At what pressure does the minimum direct gap of Si3N4 (P6_3/m) come to 5.27 eV (within 0.01 eV)? To find out, we ran r2SCAN calculations in VASP. The available settings are 0, 2.5, 5 and 7.5 GPa, and no others can be run.

We start at 0 GPa and get 5.20 eV. With the first run at one end of the range and its value too low, the remaining choices all lie on one side. Running 2.5 GPa gives 5.23 eV. The last two runs, joined by a straight line, point to about 5.8 GPa. So we take 5 GPa, the closest available setting, which gives 5.27 eV. With that, the result is inside the tolerance and no further runs are needed.